This section describes a search over 10 crystals of four elements. The target is a minimum direct gap of 7.309 eV, with a tolerance of 0.200 eV, and each minimum direct gap is computed with HSE06 in VASP, one candidate at a time. All structures used here were first relaxed with PBEsol. For every candidate we already know the mean atomic mass, as listed below.

| candidate | structure | mean atomic mass (u) |
|---|---|---|
| ZrHfGe2O8 | I-4m2 | 45.25 |
| GaInAsP | Pmm2 | 72.61 |
| CuSbSeO | R3m | 70.07 |
| BaSrSbCl | P4/mmm | 95.54 |
| Cs2InAgCl6 | Fm-3m | 70.12 |
| Li2MgC2O6 | R-3 | 14.38 |
| Ca2TiPbO6 | Fm-3m | 43.12 |
| AlGa2In2Sb5 | R3m | 100.49 |
| Na2AlGaO4 | P-3m1 | 25.84 |
| KCuH2O2 | C2 | 22.78 |

In crystals of four elements, as earlier results show, the minimum direct gap mostly decreases as the mean atomic mass becomes higher. This served as our guide in the search.

1. For Cs2InAgCl6, the first candidate, the calculated minimum direct gap is 2.259 eV.
2. The result is below the target. We therefore pick Li2MgC2O6, whose mean atomic mass is lower at 14.38 u, and obtain 7.258 eV.

Since this crystal meets the target, we stop here.